To find the biaxial strain in the (100) plane that gives Sn3Se4S2 (C2/m) a band gap of 0.45 eV within 0.01 eV, I ran LDA calculations in VASP. Before these calculations, the structures were relaxed with PBE+D3(BJ), a different method. We can only run the calculations at 0, +0.5, +1 and +1.5 %.

The first run, at 0 %, gives 0.49 eV. With the first run at the limit of the range giving a value that was too high, every remaining setting lies on one side of it. Next in line was +1 %, which gave 0.42 eV. A straight line through the last two runs reaches the target at about +0.57 %. The nearest available setting is +0.5 %, which gives 0.45 eV. That is within the tolerance of the target, so the search ends here.